### Finding the biaxial strain in the (001) plane that gives TaVO5 (Pnma) a chosen mean nearest-neighbour distance

For TaVO5 (Pnma), the question is at which biaxial strain in the (001) plane the mean nearest-neighbour distance reaches 1.7560 Å, within 0.0007 Å. Calculations with r2SCAN in VASP 6.6.1 answer it one run at a time. Only the following settings can be computed: -3.6, -2.4, -1.2 and 0 %.

A first calculation at 0 % yields 1.7621 Å. The value so far is too high. Since stretching a crystal usually moves its atoms apart, the next setting to try is -1.2 %, on the side this points to. It gives 1.7581 Å. That was a move in the right direction, though it fell short. Going further, to -3.6 %, gives 1.7511 Å. A linear estimate from the last two runs puts the target near -1.9 %. The nearest setting we can use is -2.4 %, and it yields 1.7545 Å. The target of 1.7560 Å falls in the gap between two neighbouring settings, -2.4 % and -1.2 %. Both results stay outside the tolerance, so no setting qualifies. The best available is -2.4 %, giving 1.7545 Å, while a straight-line estimate between the two points to about -1.9 %.